# Selecting from crystals that contain germanium by Young's modulus

Which of 10 crystals that contain germanium has a Young's modulus of 253.4 GPa, within 8.0 GPa? We answer this by calculating the Young's modulus with PBE in VASP, one candidate after the other.

The table below lists the mean nearest-neighbour distance of every candidate, as known from earlier calculations.

```
candidate          structure  mean nearest-neighbour distance (Å)
Ca3GeS                 Pm-3m                                2.848
RbGeBr3     cubic perovskite                                3.015
Ge3N4                  I-43d                                1.864
Pd2SiGe               Pmc2_1                                2.484
Ta4GeC3                P-43m                                2.163
GeSe                     R3m                                2.674
Li2AlGaGe2               R3m                                2.599
CaGe2                 I4/mmm                                2.866
Zr3GeO8                 Cmmm                                2.010
HfSi2GeO8               Pmmm                                1.862
```

Earlier results for crystals that contain germanium show that those with a larger mean nearest-neighbour distance mostly have a lower Young's modulus. This guides which candidate to try next.

The first candidate is RbGeBr3, and its Young's modulus comes out as 30.3 GPa.

The target lies above this result, so the search continues with Ta4GeC3, which has a smaller mean nearest-neighbour distance of 2.163 Å. It yields 42.7 GPa.

The result is below the target. We move to a crystal with a smaller mean nearest-neighbour distance, HfSi2GeO8 at 1.862 Å, and obtain 327.6 GPa.

Fitting a straight line to the last two results places the target at a mean nearest-neighbour distance of about 1.940 Å. Zr3GeO8, at 2.010 Å, is the closest of those left, and its result is 250.0 GPa.

This crystal therefore meets the target of 253.4 GPa, and the search is complete after four runs.